Search among 10 crystals of three elements for an effective electron mass of 0.269 mₑ, tolerance 0.040 mₑ. Each candidate run separately with WC in SIESTA. Structures were relaxed beforehand with a different method, r2SCAN.

The table lists the band gap for each candidate. These values come from earlier calculations.

```
candidate  structure  band gap (eV)
Cd6TeS5           C2            0.8
Zr3HfO8         C222            3.9
PbTiO3          Amm2            1.9
Na3GaF6        Fm-3m            5.6
ScInN2          C2/m            1.4
B3SbAs2         Imm2            0.9
Zn4TeSe3        P3m1            0.6
K3TaO8         I-42m            3.1
Ba3WO6           R-3            3.0
MgSnO3           R-3            2.7
```

For crystals of three elements, a larger band gap mostly goes with a larger effective electron mass. That is from earlier results. We use it to pick the next candidate.

Started with Zn4TeSe3. Got 0.092 mₑ. This is below the target, so a crystal with a larger band gap is next: ScInN2, with 1.4 eV. It gives 0.430 mₑ. Linear estimate: band gap near 1.0 eV. Nearest remaining candidate is B3SbAs2, at 0.9 eV. Got 0.282 mₑ. So this crystal meets the target of 0.269 mₑ. Search finished after three runs.